It was to be determined which of 11 crystals of space group Im-3m has a bulk modulus of 26 GPa within 6 GPa. Candidates were calculated one after the other using UPET at the PET-OMAD-S level. The formation energy of each candidate is known from earlier calculations and is listed below.

| candidate | formation energy (eV/atom) |
|---|---|
| Cd7Pt3 | -0.186 |
| Sc4Ag3Rh | -0.446 |
| LiLa3Ag4 | -0.243 |
| AgTe3 | -0.022 |
| Nb7Au | -0.040 |
| AlRu4Si3 | -0.755 |
| Mg4AgAu3 | -0.511 |
| SrCa4La3 | 0.158 |
| ScTi3Ru4 | -0.700 |
| Y3ScCu4 | -0.220 |
| Sc4CuAg3 | -0.274 |

Earlier results for crystals of space group Im-3m show that those with a higher formation energy mostly have a lower bulk modulus. This is used to guide the choice of candidates.

The calculations began with ScTi3Ru4, whose bulk modulus came out as 190 GPa.

The value exceeds the target. Accordingly, AgTe3, whose formation energy is higher at -0.022 eV/atom, was calculated next and yielded 58 GPa.

A linear estimate from the last two results placed the target at a formation energy of about 0.142 eV/atom. The nearest candidate left was SrCa4La3 (0.158 eV/atom), which gave 22 GPa.

This crystal meets the tolerance and is recorded as the result of the search, which required three runs.